### Finding the biaxial strain in the (110) plane for a target strain normal to the plane in ZrHfSi2O8 (I-4m2)

We look for the biaxial strain in the (110) plane at which ZrHfSi2O8 (I-4m2) has a strain normal to the plane of −2.1 %. A deviation of up to 0.2 % is accepted. The calculations use MACE-MPA-0 in MACE. Calculations are available only at -2, -1, +1 and +2 %.

The first setting tried is −1 %. The calculation gives 1.2 %. The current value is too high. From physics, a crystal that is stretched in a plane usually gets thinner across it. The search therefore moves to +2 %. This run gives −2.2 %. The result falls inside the tolerance. The search is complete.